### Going through crystals that contain aluminium to match a maximum instantaneous d-shell moment

Here we have 10 crystals that contain aluminium, and we want the one whose maximum instantaneous d-shell moment is 1.306 μB, give or take 0.030 μB. The maximum instantaneous d-shell moment of each candidate gets calculated with PBEsol+DMFT in w2dynamics, one after the other. For the structures, we used ones already relaxed with r2SCAN, a separate method from the one used here. The calculations assume a paramagnet at 600 K.

So we start from what earlier calculations give for the maximum lasting d-shell moment of each candidate:

```
candidate     structure  max. lasting moment of a d shell (μB)
AlCo2SiGe          P3m1                                  0.070
TiAl5              C2/m                                  0.315
TiAl5              R-3c                                  0.339
VAlCo2           P4/mmm                                  0.602
LiHfAlPd          F-43m                                  0.016
Al2Co          I4_1/amd                                  0.160
Al7CoNi4Pt2          Pm                                  0.337
Al4Ni3Ag           Cmmm                                  0.041
Hf2Al3Ni           R-3m                                  0.079
Al7Co3Ni2Pt2       P2/m                                  0.405
```

Going by earlier results for crystals that contain aluminium, those whose maximum lasting d-shell moment is larger mostly have a maximum instantaneous d-shell moment that is larger. That steers the next pick.

1. First up is TiAl5 (C2/m), at 1.701 μB.
2. The result exceeds the target, and the search turns to a smaller maximum lasting d-shell moment. The choice is Hf2Al3Ni, at 0.079 μB, which yields 1.021 μB.
3. Drawing a straight line through these two points, the target falls near a maximum lasting d-shell moment of 0.178 μB. Closest among the remaining crystals is Al2Co (0.160 μB), which gives 1.315 μB.

This is the crystal that meets 1.306 μB, and we stop.